## Pressure as a control on the lattice parameter a of LuSc2AlO6 (P-6m2)

The task is to find the pressure at which the lattice parameter a of LuSc2AlO6 (P-6m2) reaches 3.406 Å, within 0.002 Å, using PBEsol calculations in the unnamed plane-wave code. Runs are possible at 0, 1.5, 3 and 6 GPa only, so the answer has to be one of these settings.

At 0 GPa, the first run yields 3.415 Å. With the value too high, the choice of the next setting follows from the fact that pressure usually shortens the lattice parameters. It is 3 GPa, with a result of 3.399 Å. From a linear estimate through the last two runs, the target lies near 1.7 GPa, so the next run is at 1.5 GPa, the closest setting available. It gives 3.407 Å. With 3.407 Å at 1.5 GPa, the target is met after three runs.